**Pressure needed to reach a target density in NaLiSi2 (Imm2)**

We look for the pressure at which the density of NaLiSi2 (Imm2) equals 1.593 g/cm³, allowing a tolerance of 0.020 g/cm³. The answer comes from calculations with PBE in VASP 6.6.1. Keep in mind that runs exist only for 0, 1.5, 3 and 6 GPa, so the answer must be one of these settings.

At 0 GPa, the starting point, the result is 1.348 g/cm³. Because pressure raises the density, a result that is too low tells us which side to search on. The next run uses 1.5 GPa and gives 1.479 g/cm³. A linear estimate from the last two results puts the target near 2.8 GPa. We run the closest available setting, 3 GPa, and obtain 1.587 g/cm³. That result is close enough to the target of 1.593 g/cm³, and no further runs are needed.